PBEsol calculations with VASP locate the pressure giving TaB2 (P6/mmm) a Fermi velocity of 8.940 ×10⁵ m/s (tolerance 0.010 ×10⁵ m/s). Calculations are available only at 0, 2, 4 and 6 GPa.

The run at 0 GPa returns 8.792 ×10⁵ m/s.

An end setting was tried first, and its result fell below the target. Settings on one side are left, so 2 GPa is run next, yielding 8.864 ×10⁵ m/s.

The linear estimate is about 4.1 GPa. Its nearest available setting, 4 GPa, returns 8.935 ×10⁵ m/s.

This meets the target of 8.940 ×10⁵ m/s within tolerance, ending the search after three runs.